# Selecting one of the crystals of space group C2 that contain selenium by density

The aim was to find, among 11 crystals of space group C2 that contain selenium, one whose density is 5.120 g/cm³ to within 0.100 g/cm³. I used PBEsol in VASP 6.6.1 and calculated one candidate at a time.

The mean atomic mass of each candidate is already known and is listed below.

| candidate | mean atomic mass (u) |
|---|---|
| Sc4Te3Se3 | 80 |
| Sn2Pb4TeSeS4 | 117 |
| ZnIn4CdSe8 | 91 |
| Sc2Au2Se3O3 | 77 |
| AlGa3Cd2Se8 | 78 |
| CdCu2GeSe2S2 | 67 |
| HfSn3Se2S6 | 74 |
| Al2Ag2SeS3 | 56 |
| ZnAl4CdSe8 | 66 |
| Sc2Cu2SeS3 | 49 |
| ZnGa4CdSe8 | 78 |

I relied on a trend seen in earlier results for crystals of space group C2 that contain selenium: where the mean atomic mass is higher, the density is mostly higher as well.

A first run for ZnGa4CdSe8 gives 5.291 g/cm³. That is too high, so I turned next to a crystal with a lower mean atomic mass: HfSn3Se2S6, whose mean atomic mass is 74 u. It gives 5.151 g/cm³. This crystal meets the target of 5.120 g/cm³, and I ended the search here.